### Tuning the band gap of SnSe2 (CdI2 type) by strain along [1-100] under uniaxial stress

Using GLLB-SC in GPAW, we look for the strain along [1-100] under uniaxial stress at which the band gap of SnSe2 (CdI2 type) comes to 0.75 eV, with a tolerance of 0.01 eV. Before these calculations, we relax the crystal structures with PBE+D3(BJ). For this question, the available settings are -2.25, -1.5, -0.75 and 0 %, and we cannot compute any values in between.

The first run, at 0 %, gives 0.86 eV. I start at one end of the range, and the result is too high. This leaves settings on one side only. With -0.75 %, the value becomes 0.84 eV. The last change helps but falls short, so the next run goes further, to -2.25 %. It yields 0.75 eV. The result falls within the tolerance, so no further run is needed.